Searching among crystals of space group R3m for a set value of effective electron mass

We look for a crystal among 13 crystals of space group R3m whose effective electron mass is 0.30 mₑ, to within 0.01 mₑ. Each candidate is calculated in turn, using GLLB-SC in GPAW 26.7.0. Before these calculations, all structures had been relaxed with r2SCAN.

The band gap of each candidate is known from earlier calculations. The values are listed below.

| candidate | band gap (eV) |
|---|---|
| BaSbH | 1.18 |
| KBrO3 | 5.77 |
| ZrSiC2 | 2.06 |
| B2SbAs | 1.05 |
| Cd5Se4S | 1.44 |
| SrAsH | 1.86 |
| Tl3BiSe3 | 1.98 |
| Tl3AsSe3 | 1.70 |
| SrSbH | 1.15 |
| BaPH | 2.10 |
| ZrHfPb2O6 | 5.30 |
| GaAlP2 | 2.64 |
| BaAsH | 1.79 |

Among crystals of space group R3m, a larger band gap mostly goes with a larger effective electron mass. The search uses this rule to choose the next candidate.

We start with Tl3BiSe3. The calculation gives 0.51 mₑ. The value is above the target. The next candidate needs a smaller band gap. SrSbH has 1.15 eV and gives 0.38 mₑ. Too high, so we move to a smaller band gap. The candidate is B2SbAs, at 1.05 eV. The calculation yields 0.30 mₑ. This is the crystal that was looked for. No further candidates need to be checked.